### Exercise: setting the minimum direct gap of NaTaO3 (cubic perovskite) by changing the biaxial strain in the (001) plane

In this exercise, we look for the biaxial strain in the (001) plane at which NaTaO3 (cubic perovskite) has a minimum direct gap of 4.157 eV, to within 0.010 eV. The calculations use G0W0@PBE in VASP. For the geometry, we used structures that had already been relaxed with LDA. Keep in mind that runs exist for 0, +1, +2 and +3 % only.

Starting at +2 %, we obtain 4.243 eV. The value lies above the target, and one run alone does not show the direction. So we also calculate at 0 % and get 4.394 eV. A straight line through the last two runs reaches the target at about +3.1 %. The nearest available setting is +3 %, which gives 4.162 eV. The result is within the tolerance, and the search is finished after three runs.